The search concerned 14 crystals of space group F-43m. A Young's modulus of 92.6 GPa, with a tolerance of 6.0 GPa, was to be found, and the candidates were calculated one at a time at the SevenNet-l3i5 level with SevenNet 0.13.0.

For each candidate, the volume per atom was determined in earlier calculations. These values are listed in the following table.

| candidate | volume per atom (Å³) |
|---|---|
| NbMnInCo | 14.759 |
| ZrSiO4 | 24.070 |
| CrFeNi4S8 | 15.276 |
| Lu4MgHgS8 | 24.238 |
| MgZnAl4O8 | 9.755 |
| Fe2RuSn | 14.591 |
| NaLiTi4O8 | 11.356 |
| MgZnGa4O8 | 10.799 |
| LiZr4CuS8 | 20.871 |
| TaMnAlIr | 14.455 |
| YCu4Au | 15.116 |
| ZnCoRuSi | 12.334 |
| BaSrTiNbO6 | 13.364 |
| BaSrZrTiO6 | 13.839 |

Among crystals of space group F-43m, a larger volume per atom has mostly been found together with a lower Young's modulus in earlier results. The choice of the next candidate is guided by this.

The search was started with ZrSiO4. Its Young's modulus was found to be 54.0 GPa. A result below the target was obtained, so LiZr4CuS8 was selected, having a smaller volume per atom of 20.871 Å³. The calculation gave 51.7 GPa. The result for LiZr4CuS8 moved away from the target, contrary to the rule of thumb. The volume per atom is therefore not the only factor, and the search was continued. Since the last result was too low, a candidate with a smaller volume per atom was taken. For CrFeNi4S8 (15.276 Å³), 57.8 GPa was obtained. The value falls short of the target. Accordingly, ZnCoRuSi, whose volume per atom is smaller at 12.334 Å³, was calculated next and yielded 91.1 GPa. This crystal meets the tolerance and is recorded as the result of the search, which required four runs.